## Selection among crystals that contain rubidium by minimum direct gap

Objective: identify which of 12 crystals that contain rubidium has a minimum direct gap of 5.7 eV, within 0.2 eV. The minimum direct gap is calculated with WC in FLEUR MaX-R8.1, one candidate at a time. The crystal structures were relaxed beforehand with a different method, PBE. For guidance, the already known mean atomic mass of the candidates is tabulated below.

```
candidate,structure,mean atomic mass (u)
RbPbBr3,cubic perovskite,106.48
RbPb2PBr2,P-6m2,115.11
CsRbF2,R-3m,64.09
Rb2TaNbO6,Fm-3m,54.08
RbF,rock salt,52.23
RbF,zinc blende,52.23
CsRbBr2,R-3m,94.55
RbGeIBr2,P4/mmm,88.96
Rb2BrCl,P4/mmm,71.57
RbBr,CsCl type,82.69
Rb2PtBr6,Fm-3m,93.94
Rb2HCl,P4/mbm,51.85
```

For crystals that contain rubidium, earlier results show that those with a higher mean atomic mass mostly have a smaller minimum direct gap. The next candidate is chosen on this basis. Starting with Rb2BrCl, the calculated minimum direct gap is 4.1 eV. The last value is too low. Moving to a lower mean atomic mass, the next candidate is RbF (rock salt), with 52.23 u. It gives 5.6 eV. This is the crystal sought, and the search ends.